## Screening crystals of four elements for a target longitudinal speed of sound

The question is which of 11 crystals of four elements has a longitudinal speed of sound of 4.5 km/s, within 0.2 km/s. I calculate the longitudinal speed of sound for one candidate at a time with PBEsol in VASP. For each candidate the volume per atom is available from earlier calculations and is listed here.

```
candidate    structure  volume per atom (Å³)
Zn2Cd3TeS4       I-4m2                 24.04
Rb2NbBiO6        Fm-3m                 13.95
SiGeSb2O            Cc                 23.73
Ba2ZrPbO6       P4/mmm                 15.17
Lu3YNi4Sb4       P-43m                 19.93
SnPb2Se2S         Immm                 26.84
HfTi2VN4          Pmm2                  9.63
Na2In2SeS3          Cm                 21.48
Al4GaAsP4           Cm                 20.86
Zr4Zn3SnO12       Im-3                 12.02
AlGaB2N4         P-42m                  8.20
```

Among crystals of four elements, a larger volume per atom has mostly gone with a lower longitudinal speed of sound in earlier results. I let this guide my choice.

For the first candidate, Rb2NbBiO6, the result is 6.4 km/s. Since the result exceeds the target, I choose Lu3YNi4Sb4, with a larger volume per atom of 19.93 Å³. It yields 4.6 km/s. This is the crystal sought. The search is complete.